Calculations with mBJ in VASP, made for one candidate at a time, are used to identify which of 10 crystals that contain oxygen has an effective electron mass of 1.8 mₑ, within 0.1 mₑ. Before these calculations, all structures had been relaxed using PBE.

Known from earlier calculations, the band gap of the candidates is as follows.

```
candidate,band gap (eV)
KSbO3 (R-3),4.4
Li3NO4 (Pnma),7.9
RbCd2BO3F2 (R32),5.3
Sn2CO6 (C222),3.4
La2SnPbO6 (R-3),3.5
Mg4Zn3O7 (R3m),4.0
Sc3InO6 (R3),5.6
TaSbO5 (C2/m),2.9
SrHfTiPbO6 (Pmmm),3.0
Zr2GeO6 (C2),6.0
```

Earlier results for crystals that contain oxygen show that those with a larger band gap mostly have a larger effective electron mass, and this guides the choice.

The search starts with TaSbO5, whose effective electron mass is found to be 0.4 mₑ. Too low a result leads to Zr2GeO6, a candidate with a larger band gap (6.0 eV). The calculation gives 1.9 mₑ. With this value inside the tolerance, the search is complete after two runs.